Among 12 crystals that contain platinum, we look for a mean nearest-neighbour distance of 2.731 Å, give or take 0.030 Å. The candidates are calculated one after another using r2SCAN in VASP.

Below, each candidate is listed with its mean atomic mass, which we already know.

| candidate | mean atomic mass (u) |
|---|---|
| Al2Pt (antifluorite) | 83 |
| PtMo3 (Cu3Au type) | 121 |
| TiPtRu2Si4 (Pm) | 70 |
| PdPt3S4 (Fmmm) | 102 |
| Ca2PtGe3 (P6/mmm) | 82 |
| SrPt2PbO6 (P-6m2) | 78 |
| GaInPt (half-Heusler) | 127 |
| LuPt3 (Cu3Au type) | 190 |
| CoNi4Pd2Pt (P4mm) | 88 |
| Pt2PbO3 (Cmmm) | 108 |
| HfPt (CsCl type) | 187 |
| Lu3InPt3Sn2 (Amm2) | 162 |

We let earlier results for crystals that contain platinum guide the choice. In those, the ones with a higher mean atomic mass mostly have a larger mean nearest-neighbour distance.

For CoNi4Pd2Pt, the first candidate, we obtain 2.490 Å. With the result below the target, the next choice is GaInPt, which has a higher mean atomic mass of 127 u. Its result is 2.684 Å. That is too low, so the next candidate should have a higher mean atomic mass: Lu3InPt3Sn2, with 162 u. It gives 2.838 Å. This search ends without a hit. The guiding rule, together with the three runs made, suggests a mean atomic mass somewhere from 127 u to 162 u, yet every candidate left to try sits outside that range. The nearest value came from GaInPt, at 2.684 Å.